This section records a search among 10 films with (10-10) faces for one with a surface energy of 1.793 J/m², with a tolerance of 0.100 J/m². Candidates are calculated one after another with PBE using the unnamed plane-wave code.

Earlier calculations provide the mean nearest-neighbour distance of every candidate, as listed in the following table.

| candidate | crystal structure | film | mean nearest-neighbour distance (Å) |
|---|---|---|---|
| HfN(10-10) | NiAs type | 10.9 Å | 2.23 |
| Mg2Zn3SnSe3S3(10-10) | P31m | 18.1 Å | 2.45 |
| Hf2InC(10-10) | P6_3/mmc | 11.5 Å | 2.45 |
| Na3LiI4(10-10) | R-3m | 6.5 Å | 2.91 |
| Ti3CN2(10-10) | P-3m1 | 7.9 Å | 1.99 |
| NbAl5(10-10) | P6_322 | 8.7 Å | 2.73 |
| FePt(10-10) | R-3m | 4.7 Å | 2.52 |
| Ru(10-10) | hcp | 7.0 Å | 2.62 |
| CuAu5Sn6(10-10) | P-3m1 | 7.6 Å | 2.76 |
| NaHg2(10-10) | P6/mmm | 13.4 Å | 3.14 |

For films with (10-10) faces, previous results indicate that the mean nearest-neighbour distance and the surface energy tend to move in opposite directions, a larger mean nearest-neighbour distance mostly accompanying a lower surface energy. The next candidate is chosen with this in mind.

1. The first candidate is Ru(10-10), with a surface energy of 2.950 J/m².
2. The result is above the target, which points to a crystal with a larger mean nearest-neighbour distance. Na3LiI4(10-10), whose mean nearest-neighbour distance is 2.91 Å, gives 0.194 J/m².
3. A linear estimate based on the last two results puts the required mean nearest-neighbour distance at about 2.74 Å. The nearest candidate left is NbAl5(10-10), with 2.73 Å, and the calculation gives 1.699 J/m².

This is the crystal sought, as its value is close enough to 1.793 J/m².